The aim is to find which of 10 crystals of three elements has a maximum zone-centre phonon frequency without LO shift of 537 cm⁻¹, within 20 cm⁻¹. The maximum zone-centre phonon frequency without LO shift is calculated for one candidate at a time with r2SCAN in the unnamed code.

For each candidate, the bulk modulus from earlier calculations is given below.

| candidate | bulk modulus (GPa) |
|---|---|
| In2MoO6 (P4_2/mnm) | 190 |
| Na6BiSb (P-6m2) | 20 |
| In2PN (P-4m2) | 94 |
| Li2NiO2 (Immm) | 109 |
| W2MoC3 (P-6m2) | 390 |
| TiNbCo6 (P-6m2) | 247 |
| VWC2 (P-6m2) | 343 |
| TiSiO4 (Cmmm) | 269 |
| WMoC (P3m1) | 310 |
| ReTeS (F-43m) | 80 |

Among crystals of three elements, a higher bulk modulus has mostly gone with a higher maximum zone-centre phonon frequency without LO shift in earlier results. The choice of candidates follows this trend. In2MoO6 is calculated first and gives 811 cm⁻¹. Above target. Next is Na6BiSb, chosen for its lower bulk modulus (20 GPa), with the result 199 cm⁻¹. Fitting a straight line to the last two points gives a target bulk modulus near 114 GPa. Li2NiO2, with 109 GPa, is the nearest candidate left and gives 635 cm⁻¹. On a linear estimate, the target corresponds to a bulk modulus of about 89 GPa. Among the candidates not yet tried, In2PN is closest with 94 GPa. Its result is 441 cm⁻¹. The search ends without a match. Judging from the results so far and the rule guiding the search, the wanted crystal should have a bulk modulus between 94 GPa and 109 GPa, but none of the remaining candidates falls in that range. The closest result was that of In2PN, at 441 cm⁻¹.